Finding the biaxial strain in the (001) plane that gives In2AsP (P-4m2) the wanted maximum zone-centre phonon frequency without LO shift

We want to find the biaxial strain in the (001) plane at which In2AsP (P-4m2) has a maximum zone-centre phonon frequency without LO shift of 289.4 cm⁻¹, within 1.0 cm⁻¹. The runs are done with r2SCAN in the unnamed code. Keep in mind that calculations are available only at -2.4, -1.2, 0, +1.2 and +2.4 %, so the answer has to be one of these settings.

A first run at -1.2 % gives 304.2 cm⁻¹. This is too high, and one run does not tell us which way to go. A second run at +1.2 % gives 293.8 cm⁻¹.

Fitting a straight line to the last two results suggests +2.2 %. Rounding to the nearest available setting, we run +2.4 % and get 289.9 cm⁻¹. This meets the target of 289.4 cm⁻¹ within the tolerance, so no further runs are needed.